## Finding a crystal with a target density among crystals that contain niobium

The task is to pick, from 14 crystals that contain niobium, a crystal whose density is 5.3 g/cm³, within 0.3 g/cm³. The density is computed with PET-OMat-S in UPET, one candidate after another.

As a guide, the mean atomic mass of all candidates is listed here.

```
candidate  structure  mean atomic mass (u)
HfTa4NbC6       Cmmm                    89
NbMoSi         P-62m                    72
ZrNbO4         P-4m2                    41
TaNb7N8        P-6m2                    59
ZrNb3B8       P6/mmm                    38
HfNbC2          C2/c                    74
NbVO4           C2/c                    35
TiNb3N2         Imm2                    59
Ti3NbCo8       P-4m2                    59
NbAg2BiO6        R-3                    61
NbV2In          Ama2                    77
Hf3NbN4         R-3m                    86
NbMo            Cmmm                    94
Nb2VSi6         C222                    45
```

In crystals that contain niobium, the mean atomic mass and density have tended to move together in earlier results: a higher mean atomic mass mostly means a higher density. That guides the search.

I started with Ti3NbCo8, whose density comes out as 7.9 g/cm³. The value is above the target. A crystal with a lower mean atomic mass is needed, so I took ZrNb3B8 (mean atomic mass of 38 u), and it gives 6.6 g/cm³. That is too high, so the next candidate should have a lower mean atomic mass: NbVO4, with 35 u. It gives 5.4 g/cm³. So this is the one, and the search ends after three runs.